### Searching crystals that contain oxygen for a chosen mean nearest-neighbour distance

Which of 10 crystals that contain oxygen has a mean nearest-neighbour distance of 1.9610 Å, within 0.0200 Å? The mean nearest-neighbour distance is calculated with MACE-MPA-0 in MACE 0.3.16, one candidate at a time. The candidates and their known mean atomic masses are as follows.

```
candidate      structure  mean atomic mass (u)
LaYNb2O8              P2                    45
LuYAl2O6          P4/mmm                    41
HfSiO4            Pmn2_1                    45
ZrTi2PbO6          I-42m                    49
TiSiO4               I-4                    23
Sr2WO4            I4/mmm                    60
Zn4SiGeSn2O12         R3                    40
SiSn3O8             Pmmm                    43
ZrHfNb2O8           P422                    49
Na2SnPCO7         P2_1/m                    27
```

For crystals that contain oxygen, earlier results show that the mean nearest-neighbour distance is mostly larger where the mean atomic mass is higher. This helps in choosing which candidate to try.

The search starts with LaYNb2O8, which gives 2.0054 Å. Since the value is too high, SiSn3O8 is chosen next for its lower mean atomic mass, 43 u. It gives 1.9694 Å. This crystal meets the target, which ends the search after two runs.